The aim is to find, among 10 crystals of space group Imm2, a crystal whose minimum optical phonon frequency is 90.3 cm⁻¹ to within 3.0 cm⁻¹. Candidates are calculated one after another using SevenNet-l3i5 in SevenNet 0.13.0. The bulk modulus of each candidate is known from earlier calculations and is listed below.

| candidate | bulk modulus (GPa) |
|---|---|
| TiCoRuSi6 | 142.20 |
| In3As2P | 50.45 |
| MoSi2C3 | 252.28 |
| Al2Ga2InAs5 | 59.18 |
| ScNbFe2Mo2 | 179.55 |
| Ta2AsP | 185.12 |
| Ga2In3As5 | 51.69 |
| KAlRu2O6 | 188.43 |
| CoNiCu | 220.50 |
| TaVN2 | 265.76 |

Among crystals of space group Imm2, a higher bulk modulus has in earlier results mostly gone together with a higher minimum optical phonon frequency. The search makes use of this tendency.

The search starts with KAlRu2O6, and the result is 141.2 cm⁻¹. Being too high, the last result points to a lower bulk modulus. Al2Ga2InAs5, with 59.18 GPa, is calculated next and gives 57.1 cm⁻¹. The value lies below the target. Moving to a higher bulk modulus, the next choice is ScNbFe2Mo2 (bulk modulus: 179.55 GPa), with the result 73.0 cm⁻¹. The result is too low, so a crystal with a higher bulk modulus is taken next: Ta2AsP, with a bulk modulus of 185.12 GPa. It gives 103.0 cm⁻¹. The search ends without a match. Based on the results so far and the rule guiding the search, the wanted crystal should have a bulk modulus between 179.55 GPa and 185.12 GPa, yet none of the untried candidates falls in that range. The closest result was that of Ta2AsP, at 103.0 cm⁻¹.